For ZnSe (zinc blende), the strain along [001] under uniaxial stress required to bring the uniaxial stress to 0.446 GPa, within 0.100 GPa, was established by a series of PBEsol calculations with VASP 6.6.1. The available settings are restricted to -2, -1, +1 and +2 %.

The search was started at -2 %, where -0.943 GPa was found. The value obtained so far was too low. Since more stretching needs more tensile stress, the search moved to +1 %, which gave 0.503 GPa.

Agreement within the tolerance was thereby reached after two runs, and the search was ended. Interpolation between the runs places a value of exactly 0.446 GPa at about +0.88 %.